Minimum direct gap of Zn2TeS (R3m) as a function of strain along [0001] under uniaxial stress

The target is a minimum direct gap of 0.264 eV for Zn2TeS (R3m), within 0.008 eV. To find the strain along [0001] under uniaxial stress that gives it, runs with PBE in GPAW were made. For this search, the permitted settings are 0, +0.75, +1.5 and +2.25 % and no others.

The search begins at 0 %, which gives 0.316 eV. Because the opening run already used the outermost setting and came out too high, the search could move in one direction only. The next run used +1.5 %, with the result 0.239 eV.

Drawing a straight line through the last two results puts the target near +1.01 %, so the next run is at +0.75 %. It gives 0.279 eV. The search ends without a match. Between +0.75 % and +1.5 %, which are neighbours among the available settings, the target of 0.264 eV is bracketed, yet both results miss the tolerance. The nearer one belongs to +0.75 % (0.279 eV), and linear interpolation puts the target at about +1.03 %.